At which pressure does the Fermi velocity of VC (rock salt) come to 4.81 ×10⁵ m/s, within 0.01 ×10⁵ m/s? This is determined from PBEsol calculations carried out in GPAW 26.7.0. The available runs are restricted to 0, 3, 6 and 12 GPa, and no intermediate settings can be computed.

The search begins at 0 GPa, where the value is 4.76 ×10⁵ m/s. The search began at an extreme of the available settings. The value obtained there was too low, which leaves only settings on one side. Of these, 3 GPa is taken next and gives 4.81 ×10⁵ m/s. This value meets the target of 4.81 ×10⁵ m/s within the tolerance, and no further run is needed.